Search among 13 crystals of space group R-3m for a volume per atom of 13.53 Å³, tolerance 0.30 Å³. Method: SevenNet-0 in SevenNet, one candidate per run.

The table lists the known mean atomic mass of each candidate.

```
candidate,mean atomic mass (u)
Zr4HfC2N3,60.9
Ca3Ta4SnO14,53.9
ZrHfC2,73.4
CoPt,127.0
FeIr,124.0
Co3Sn2Te2,95.6
HfNbO4,55.9
Co3Sn2Se2,81.7
Zr3Ge3N8,43.1
Ti3Mo2,67.1
CuAuO2,73.1
Hg2SeS,128.1
Co3Sn2S2,68.3
```

Earlier results on crystals of space group R-3m are used here. In that group, the volume per atom is mostly larger where the mean atomic mass is higher.

We start with Hg2SeS. Result: 23.30 Å³. Above target. Next candidate: Ca3Ta4SnO14, whose mean atomic mass is lower at 53.9 u. Result: 13.49 Å³. This is the crystal that was looked for. The search ends after two runs.